**Finding a match for a specified reflectance at 589 nm among crystals of space group Amm2**

To find a crystal among 12 crystals of space group Amm2 whose reflectance at 589 nm equals 51 % within 2 %, we calculated the reflectance at 589 nm candidate by candidate using r2SCAN in VASP 6.6.1. The table below lists the band gap of each candidate, as known from earlier calculations.

```
candidate      band gap (eV)
VTlF8                    2.1
Zr2TiMoN2                0.0
TaTlF8                   2.2
Zr2HfTiN2                0.0
TlSbF8                   1.9
Zn2Cu4SiGeSe8            0.3
Ba3PbO4                  2.2
AlAgSe2                  0.0
Li8GeSnO8                3.9
Zn2Cu4GeSnSe8            0.0
NbTlF8                   2.2
ZnIn2SnSb4               0.0
```

Earlier results for crystals of space group Amm2 link a larger band gap to a lower reflectance at 589 nm in most cases, and this tendency served as a guide in choosing among them. The initial calculation, for Ba3PbO4, gives 16 %. As the value lies below the target, the search continued with Zr2TiMoN2, which has a smaller band gap of 0.0 eV and gives 52 %. This candidate is accordingly the crystal in question, which brought the search to an end.